For ZrHf2VO8 (Cmmm), the biaxial strain in the (001) plane required to bring the volume per atom to 11.91 Å³, within 0.03 Å³, was established by a series of MACE-MPA-0 calculations with MACE. The available settings are restricted to -3.6, -2.4, -1.2 and 0 %.

A value of 12.35 Å³ resulted from the initial run at 0 %. The value obtained so far was too high. Since stretching a crystal usually gives it more volume, the search moved to -1.2 %, which gave 12.16 Å³. A straight line through the last two runs reaches the target at about -2.8 %. The nearest available setting, -2.4 %, gave 11.98 Å³. The last step went in the right direction but not far enough, so -3.6 % was tried next. It gave 11.81 Å³. The search ends without a suitable setting. The target of 11.91 Å³ lies between the results for the neighbouring settings -3.6 % and -2.4 %, but neither of them is within the tolerance. The closest result, 11.98 Å³, is obtained with -2.4 %. Linear interpolation between the two results places the target at approximately -2.9 %.